The task is to find, among 15 crystals that contain titanium, a crystal with an elastic constant C12 of 110 GPa within 8 GPa. We use SevenNet-0 in SevenNet and treat the candidates one by one.

Previous calculations provide the volume per atom of all candidates, and the following table summarizes them.

```
candidate           volume per atom (Å³)
TiFe2BiO6 (R3)                    12.052
TiO2 (Pa-3)                        9.682
Hf2TiCN2 (P3m1)                   11.252
TiB2 (P6/mmm)                      8.591
Ti2Cu3Ag (P3m1)                   14.838
HfTi2MoN4 (P4mm)                  10.296
TiNbN2 (P4/mmm)                   10.376
TiZnCu2Se4 (I-42m)                22.730
TiMnO3 (R-3)                      11.249
TiGa3N4 (Pm-3m)                    9.799
TiAl2BiO6 (R3)                    10.690
TiMoSi (P-62m)                    15.159
TiAl2Ag (I-4m2)                   16.457
TiZn3 (Cu3Au type)                15.146
TiNb2Co8W (P3m1)                  12.471
```

The choice of the next candidate follows a trend seen in earlier results for crystals that contain titanium: a larger volume per atom mostly comes with a lower elastic constant C12.

1. For TiMnO3, our first candidate, the calculation yields 132 GPa.
2. Since the result exceeds the target, the next candidate has a larger volume per atom. We take TiNb2Co8W (12.471 Å³) and find 179 GPa.
3. The rule of thumb fails for TiNb2Co8W, whose result lies further from the target. The volume per atom therefore does not determine everything, and we carry on. We are above the target and move to TiAl2Ag, whose volume per atom of 16.457 Å³ is larger. This gives 108 GPa.

The crystal therefore satisfies the condition, and the search stops here.